We search 12 crystals that contain arsenic for a density of 6.53 g/cm³, allowing 0.10 g/cm³. The candidates are calculated one after another with PBE, using the unnamed plane-wave code. The mean atomic mass of every candidate is already known and is listed below.

<table>
<tr><th>candidate</th><th>structure</th><th>mean atomic mass (u)</th></tr>
<tr><td>Sn2As</td><td>Cmcm</td><td>104.1</td></tr>
<tr><td>Al2BAs3</td><td>P3m1</td><td>48.3</td></tr>
<tr><td>ZrAs3</td><td>Cu3Au type</td><td>79.0</td></tr>
<tr><td>InAs</td><td>Cmcm</td><td>94.9</td></tr>
<tr><td>Sn4As</td><td>Pm-3m</td><td>110.0</td></tr>
<tr><td>Al5As</td><td>Cmmm</td><td>35.0</td></tr>
<tr><td>BAs2</td><td>Pmmm</td><td>53.6</td></tr>
<tr><td>CaIn2As2</td><td>P6_3/mmc</td><td>83.9</td></tr>
<tr><td>BAs</td><td>P4_2/mnm</td><td>42.9</td></tr>
<tr><td>AlAs2</td><td>P4/nmm</td><td>58.9</td></tr>
<tr><td>Al3B2As5</td><td>R3m</td><td>47.7</td></tr>
<tr><td>MoAs3</td><td>P6_3/mmc</td><td>80.2</td></tr>
</table>

For crystals that contain arsenic, earlier results show that mean atomic mass and density mostly rise together: a higher mean atomic mass usually means a higher density. The choice follows from this.

We begin with AlAs2. Its density comes out as 4.31 g/cm³. Too low. A higher mean atomic mass should help, so the next candidate is Sn2As, with a mean atomic mass of 104.1 u. It gives 6.50 g/cm³. The search is therefore complete after two runs, and this crystal is the answer.